Tuning the mean nearest-neighbour distance of Sr2CaTi2O7 (I4mm) by varying the strain along [001] under uniaxial stress

Goal: the strain along [001] under uniaxial stress at which Sr2CaTi2O7 (I4mm) has a mean nearest-neighbour distance of 2.0975 Å, within 0.0007 Å. Calculations with MACE-MPA-0 in MACE 0.3.16. Runs are possible only at -0.75, 0, +0.75 and +1.5 %.

Start at -0.75 %, giving 2.0925 Å. Stretching a crystal usually moves its atoms apart. With the value too low, this points to +0.75 %, which gives 2.1016 Å. By a linear estimate the target lies at about +0.07 %. Next run at 0 %, the nearest setting: 2.0971 Å. This is within tolerance, and the search ends after three runs.